Exercise: find the strain along [001] under uniaxial stress for which the minimum direct gap of Hf2GeN4 (I-42d) equals 3.05 eV to within 0.01 eV. We use DD-RSH-CAM, as implemented in the unnamed plane-wave code. All crystal structures had been optimized with r2SCAN before the calculations. The calculations are limited to the settings -2.4, -1.2, 0, +1.2 and +2.4 %.

Start with a run at 0 %. This gives 3.14 eV.
We are above the target. To find the direction, we make a second run at -2.4 %. It yields 3.05 eV.
The value matches the target within the tolerance. The search is complete after two runs.